The task is to find a crystal with a surface energy of 0.34 J/m², within 0.04 J/m², among 9 films with (110) faces that contain antimony. Calculations run one by one with SevenNet-0 in SevenNet.

The following table gives the mean nearest-neighbour distance of each candidate. All values come from earlier calculations.

```
candidate,crystal structure,film,mean nearest-neighbour distance (Å)
MnRhSb(110),half-Heusler,10.6 Å,2.612
ScPdSb(110),half-Heusler,8.9 Å,2.686
NbFeSb(110),half-Heusler,4.2 Å,2.297
CoAuSb4(110),P2/m,6.3 Å,2.586
Sb4Te3Se3(110),C2/m,7.0 Å,2.734
InSb(110),zinc blende,7.0 Å,2.832
ScNi2Sb(110),Heusler,4.4 Å,2.505
AlSb(110),zinc blende,15.4 Å,2.675
SrCu2Sb2(110),P4/nmm,4.5 Å,2.669
```

For films with (110) faces that contain antimony, earlier results link mean nearest-neighbour distance and surface energy. A larger mean nearest-neighbour distance mostly means a lower surface energy. The next candidate is chosen on that basis.

First: SrCu2Sb2(110). Result: 0.44 J/m².

The value is too high, so the search moves to a larger mean nearest-neighbour distance. ScPdSb(110) has 2.686 Å, and its result is 0.94 J/m².

The result for ScPdSb(110) moved away from the target, against the rule of thumb. The mean nearest-neighbour distance is not all that counts. The search goes on. Being too high, the value points to a larger mean nearest-neighbour distance. Accordingly, InSb(110) (2.832 Å) is calculated next, giving 0.32 J/m².

The target was 0.34 J/m². This crystal meets it. No further candidates are needed.